Our task is to locate the thickness of a film with (100) faces that brings the work function of Al3Ru4Mo (I4/mmm) to 4.942 eV, within 0.002 eV, by means of PBEsol calculations in the unnamed code. The search is restricted to the settings at which runs can be performed, namely 4.2, 6.4, 8.5 and 10.6 Å.

The first run, at 4.2 Å, gives 4.854 eV. The first run was placed at one end of the range of settings, and its result came out too low. Only settings on one side are left to try, so the search moves to 6.4 Å, which gives 4.926 eV.

Since the last step moved toward the target without reaching it, we continue to 10.6 Å, where the result is 4.942 eV. The result is within the tolerance, so the target of 4.942 eV is met and no further runs are needed.